### Setting the lattice parameter c of LaCuO2 (R-3m) by varying the pressure

At which pressure does the lattice parameter c of LaCuO2 (R-3m) come to 16.703 Å, within 0.020 Å? This is determined with r2SCAN in VASP. Calculations are available for 0, 4, 8 and 16 GPa only.

A first run at 0 GPa gives 16.945 Å. So far the value is too high. 8 GPa is tried next, since pressure usually shortens the lattice parameters. It gives 16.701 Å. This result lies within the tolerance, so no further runs are made. For exactly 16.703 Å, interpolation between the runs suggests a setting of about 7.93 GPa.